Screening crystals of space group Cm for a target bulk modulus

The aim is to find which of 9 crystals of space group Cm has a bulk modulus of 52.51 GPa, within 4.00 GPa. The bulk modulus is calculated with MACE-MPA-0 in MACE 0.3.16, one candidate at a time.

Each candidate's volume per atom, as obtained in earlier calculations, is given in the table.

```
candidate     volume per atom (Å³)
GaIn2AsP2                    25.61
NiAuPdPt                     15.17
Al6AsPN4                     13.55
W5Si6Ge4                     14.20
MgZn3CdO5                    13.16
AlGa4Sb2As3                  25.91
Al4GaIn2As6P                 24.60
Co2NiRu2Si10                 13.80
Na3Cu5O4                     14.38
```

For crystals of space group Cm, earlier results show that a larger volume per atom mostly goes with a lower bulk modulus, and the choice of candidates follows this.

First, W5Si6Ge4 is calculated: 248.84 GPa.

Too high, so we move to a larger volume per atom: GaIn2AsP2, with 25.61 Å³, gives 64.17 GPa.

Since the value exceeds the target, AlGa4Sb2As3 follows, with a larger volume per atom (25.91 Å³) and a result of 54.79 GPa.

With the target of 52.51 GPa met within tolerance, this crystal ends the search. In total, three runs were made.